This search determines the thickness of a film with (10-10) faces that brings the minimum direct gap of MgSe (wurtzite) to 3.289 eV, within 0.040 eV. Calculations use LDA and are performed in SIESTA. Structures used in these calculations had been relaxed with PBEsol. Runs are available only at the following settings: 3.7, 7.3, 11 and 14.6 Å.

Starting at 14.6 Å, the result is 2.569 eV. The first run used a setting at one end of the available range and gave a value below the target. Only settings on one side remain. The next run uses 11 Å and gives 2.631 eV. Moving further in the same direction, to 3.7 Å, gives 3.313 eV. The search is terminated: the tolerance is satisfied after three runs.